In this search, the setting that changes is the biaxial strain in the (0001) plane, and the goal is a volume per atom of 10.75 Å³ for LaAlO3 (R-3c), within 0.01 Å³. All runs use PBEsol in Quantum ESPRESSO. The calculations can only be carried out at a fixed set of settings, namely -0.5, 0, +0.5 and +1 %.

A first calculation at +1 % yields 10.99 Å³. It is known that stretching a crystal usually gives it more volume. Because the result obtained so far is too high, the next run uses 0 %, and it yields 10.83 Å³. A linear estimate from the last two runs puts the target near -0.50 %. The nearest setting we can use is -0.5 %, and it yields 10.75 Å³. This result is within the tolerance, which brings the search to an end.